To find the number of layers at which SnS2 (CdI2 type) has a minimum direct gap of 1.720 eV (within 0.004 eV), I ran a series of PBE+D3(BJ) calculations with Quantum ESPRESSO. The choice is restricted to 1, 2, 3 and 4 layers, since those are the only settings at which runs can be made.

A first calculation at 1 layer comes out at 1.831 eV. The first run used the setting at the very end of the range, and its result was too high, so the search continued with the settings on the only side left, beginning with 2 layers. It gave 1.731 eV. Continuing in the same direction to 3 layers, since the previous step did not go far enough, gives 1.722 eV. That is within the tolerance of the target, so the search stops here.